**A worked example: setting the maximum gap near the Fermi level of Ta2O5 (Pmmn) through the share of O replaced by Si**

Here the aim is to adjust the share of O replaced by Si until the maximum gap near the Fermi level of Ta2O5 (Pmmn) comes within 0.20 eV of 0.48 eV. Each run is a calculation with HSE06 in VASP. The crystal structures used here had previously been relaxed with r2SCAN. It should be kept in mind that runs are possible at 0, 2.5, 5 and 10 % and at no other settings.

To begin with, we try 5 %, and the result is 1.59 eV. Because the value is too high and one run gives no sense of direction, we make a second run, at 10 %. This gives 0.52 eV. This lies within the tolerance, and we stop the search at this point.